Here we search for the pressure that brings the volume per atom of AlIn7As6P2 (Pm) to 26.5 Å³ within 0.2 Å³, using PBE in Quantum ESPRESSO 7.5. The available settings are 0, 2, 4 and 6 GPa, and no others can be used for a run.

We start at 0 GPa and obtain 28.0 Å³. The value so far is too high. Since pressure lowers the volume per atom, the next run uses 2 GPa, which gives 27.0 Å³. Right direction, not yet far enough. Going on to 4 GPa gives 26.2 Å³. No available setting meets the target. The neighbouring settings 2 GPa and 4 GPa bracket 26.5 Å³, yet neither result is within the tolerance. We keep 4 GPa as the closest, with 26.2 Å³, and note that a straight line between the two results crosses 26.5 Å³ at about 3.2 GPa.